**A crystal with a set bulk modulus, chosen from crystals that contain sodium**

One candidate at a time, PBE calculations in VASP 6.6.1 give the bulk modulus of 8 crystals that contain sodium, with the aim of reaching 16 GPa within 1 GPa.

For each candidate, the mean nearest-neighbour distance is already known from earlier calculations and is given below.

```
candidate  structure  mean nearest-neighbour distance (Å)
Na8SO3         Pm-3m                                2.515
Na4Br3Cl       Pm-3m                                2.973
CsNaAu2       P4/mmm                                3.202
NaInS         P4/mmm                                2.710
Na8S3O         Pm-3m                                2.655
NaBr        P6_3/mmc                                2.917
Na6SbPS8         P-4                                2.480
Na3CuI4        P-43m                                2.826
```

Since earlier results for crystals that contain sodium show that those with a larger mean nearest-neighbour distance mostly have a lower bulk modulus, the mean nearest-neighbour distance of each candidate offered a guide to where its bulk modulus would lie. For the first candidate, Na4Br3Cl, the calculated bulk modulus is 21 GPa. With the value too high, a candidate with a larger mean nearest-neighbour distance follows. CsNaAu2, whose mean nearest-neighbour distance is 3.202 Å, gives 17 GPa. This matches the target of 16 GPa, so the search stops with this crystal.